# A screen of films with (001) faces for a chosen electron affinity

To find a crystal with an electron affinity of 4.729 eV (tolerance 0.080 eV) among 8 films with (001) faces, we calculated candidates individually with PBE in GPAW 26.7.0. All calculations were performed on structures relaxed beforehand with r2SCAN. Values of the band gap from earlier calculations are available for all candidates and are collected in the table below.

<table>
<tr><th>candidate</th><th>crystal structure</th><th>film</th><th>band gap (eV)</th></tr>
<tr><td>ZrGeO4(001)</td><td>I4_1/a</td><td>10.5 Å</td><td>3.9</td></tr>
<tr><td>AuTeI(001)</td><td>P2_1/c</td><td>10.7 Å</td><td>1.0</td></tr>
<tr><td>YVO4(001)</td><td>I4_1/a</td><td>11.1 Å</td><td>2.6</td></tr>
<tr><td>InCl(001)</td><td>Cmcm</td><td>9.0 Å</td><td>1.9</td></tr>
<tr><td>NaH(001)</td><td>rock salt</td><td>7.2 Å</td><td>3.2</td></tr>
<tr><td>TaNO(001)</td><td>P2_1/c</td><td>5.2 Å</td><td>1.8</td></tr>
<tr><td>NaIO4(001)</td><td>I4_1/a</td><td>14.7 Å</td><td>2.4</td></tr>
<tr><td>MgS(001)</td><td>rock salt</td><td>12.9 Å</td><td>2.8</td></tr>
</table>

In earlier results for films with (001) faces, those with a larger band gap were mostly found to have a smaller electron affinity, and the candidates were selected accordingly.

Starting with MgS(001), we obtain an electron affinity of 2.724 eV. Being too low, the value calls for a smaller band gap. For TaNO(001), with 1.8 eV, the result is 4.723 eV. The search among crystals stopped here, with the sought crystal identified after two runs.